This search looks for the strain along [0001] under uniaxial stress that brings the density of ZrHfNi2Sn2 (R3m) to 9.550 g/cm³ within 0.009 g/cm³, using VASP with LDA. Only the following settings are available for runs: -2, -1, 0, +1 and +2 %.

To begin, we calculate at 0 %. The result is 9.591 g/cm³. We know that stretching a crystal usually lowers its density. With the current value too high, the workflow steps to +2 % and obtains 9.504 g/cm³.

A linear estimate from the last two runs suggests +0.9 %. The nearest setting on offer is +1 %, and it gives 9.547 g/cm³. This meets the target within the tolerance. The search took three runs in total.